The task here is to find the share of In replaced by Ga at which In2AsP (P-4m2) has a density of 5.142 g/cm³, allowing 0.020 g/cm³ either way. The calculations use r2SCAN in the unnamed plane-wave code. The settings at which I am able to carry out runs are 0, 25, 50, 75 and 100 %.

A run at 25 % comes first, and it yields 5.082 g/cm³. This falls short of the target. To learn which way the value moves, I need a second run, and at 75 % I get 4.886 g/cm³.

The linear estimate from the last two runs puts the target at about 10 %. The nearest setting I can use is 0 %, and there I get 5.142 g/cm³. That meets the tolerance, and the search is complete.

Here, in the order in which I made them, are all the runs discussed so far.

```
share replaced (%)  density (g/cm³)
25                            5.082
75                            4.886
0                             5.142
```